ScAlIn2O6 (R3): adjusting the biaxial strain in the (0001) plane to reach a given strain normal to the plane

In this exercise we ask at which biaxial strain in the (0001) plane the strain normal to the plane of ScAlIn2O6 (R3) reaches -2.0 %, within 0.2 %. We answer the question with PBEsol calculations in GPAW. The calculations in this exercise can only be run at the following settings: -2.4, -1.2, +1.2 and +2.4 %.

We begin with a run at +1.2 %, which gives -1.1 %.

Our current result is too high, and we know that a crystal that is stretched in a plane usually gets thinner across it. This tells us which side of the range to search, and the next run, with +2.4 %, gives -2.1 %.

This lies within the tolerance of the target, so the search ends here.

An interpolation between the runs places the exact value of -2.0 % at about +2.28 %.